Picking a crystal by ionisation energy among films with (010) faces

Which of 11 films with (010) faces has an ionisation energy of 5.76 eV, within 0.10 eV? The ionisation energy is calculated with HSE06@PBE in GPAW 26.7.0, one candidate at a time. Structures were not relaxed with the method used here but earlier, with PBE.

Earlier calculations give the band gap of each candidate, listed in the table below.

| candidate | crystal structure | film | band gap (eV) |
|---|---|---|---|
| Zn2SeS(010) | Pmc2_1 | 13.7 Å | 2.64 |
| HfGeO4(010) | Cmmm | 13.4 Å | 3.03 |
| Ge2SnTe2Se(010) | Cm | 6.3 Å | 1.22 |
| Al2SbP(010) | Cm | 8.3 Å | 1.64 |
| BaS2(010) | C2/c | 4.8 Å | 2.95 |
| SnS(010) | Pnma | 8.0 Å | 1.57 |
| Au2S3(010) | Fdd2 | 7.2 Å | 1.03 |
| Al2O3(010) | Pnnm | 14.6 Å | 4.94 |
| Zn2CdSe2S(010) | Cm | 8.1 Å | 2.67 |
| CaMgF4(010) | Cmmm | 3.6 Å | 6.02 |
| Ga4As3P(010) | Cm | 4.0 Å | 2.26 |

To pick the next candidate, we use a trend seen in earlier results for films with (010) faces: a larger band gap mostly comes with a higher ionisation energy.

The search begins with Al2SbP(010), whose ionisation energy is 5.59 eV. Too low. A larger band gap is needed, so Ga4As3P(010) (2.26 eV) is next, giving 5.72 eV. Here the search ends, since this is the crystal we wanted.